Which biaxial strain in the (001) plane gives Cs3CoBr5 (I4/mcm) the wanted density

At what biaxial strain in the (001) plane does the density of Cs3CoBr5 (I4/mcm) reach 3.85 g/cm³, within 0.01 g/cm³? Calculations with SevenNet-0 in SevenNet answer this. Runs are available only at -2, -1, 0, +1 and +2 %.

At 0 %, the first result is 3.81 g/cm³.

The value so far is too low. It is known that stretching a crystal usually lowers its density. The next setting is therefore -1 %. It gives 3.85 g/cm³. The search ends here, after two runs. The result is within the tolerance.